Finding the right biaxial strain in the (0001) plane for a chosen mean nearest-neighbour distance in HfTi6C7 (R-3m)

We want the biaxial strain in the (0001) plane at which HfTi6C7 (R-3m) has a mean nearest-neighbour distance of 2.1437 Å, to within 0.0020 Å, and we find it with PET-OMat-S calculations in UPET 0.3.1. The choice is limited to the settings that can actually be calculated, namely -4.5, -3, -1.5 and 0 %.

At 0 %, the first calculation comes out at 2.1878 Å. Physics gives a clear hint here, since stretching a crystal usually moves its atoms apart. As the value so far is too high, the next step is −3 %, which yields 2.1581 Å.

A straight line through the last two runs reaches the target at about −4.5 %. The nearest available setting is −4.5 %, which gives 2.1431 Å. This is close enough to the target of 2.1437 Å, and the search stops.